# A target volume per atom among crystals of three elements

We searched 11 crystals of three elements for a volume per atom of 11.22 Å³ (tolerance 0.60 Å³), calculating one candidate after another with PBE+U in VASP. The mean atomic mass is already known for each candidate:

| candidate | structure | mean atomic mass (u) |
|---|---|---|
| InFeO2 | Fddd | 51 |
| Li3VO3 | Fmm2 | 17 |
| ScNiO3 | Pnma | 30 |
| Gd3NiSn2 | Pnma | 128 |
| Rb3GdF6 | Fm-3m | 53 |
| Mn5Sb3O14 | P31m | 39 |
| V5Ag7O12 | C2 | 50 |
| EuCrPb3 | Pbcm | 165 |
| Rb3FeF5 | P4/mbm | 45 |
| GdGa3Co2 | Cmcm | 81 |
| Li5V2O6 | Cc | 18 |

For crystals of three elements, earlier results show that a higher mean atomic mass mostly goes with a larger volume per atom. The choice of candidate follows this. We began with Gd3NiSn2, which gives 26.43 Å³. The value is too high, so the next candidate, Li5V2O6, has a lower mean atomic mass (18 u). It yields 9.37 Å³. From the last two runs, a linear estimate points to a mean atomic mass of about 30 u. ScNiO3, with 30 u, is closest among the rest and yields 11.42 Å³. This meets the target of 11.22 Å³, so it is the crystal in question.